The pressure is sought at which the lattice parameter c of LiTi8O13 (R-3) comes to 13.8473 Å (tolerance 0.0070 Å). Method: PBEsol in VASP. The calculations can be run at 0, 2, 4 and 8 GPa and at no other setting.

A first run at 4 GPa yields 13.8068 Å. The value is too low. Since pressure usually shortens the lattice parameters, the next setting is 0 GPa, which gives 13.8831 Å. A linear estimate puts the target at about 1.9 GPa, so 2 GPa is next and gives 13.8442 Å. The target of 13.8473 Å is met within the tolerance, and the search stops here.

The table lists every run above in order of execution.

| pressure (GPa) | c (Å) |
|---|---|
| 4 | 13.8068 |
| 0 | 13.8831 |
| 2 | 13.8442 |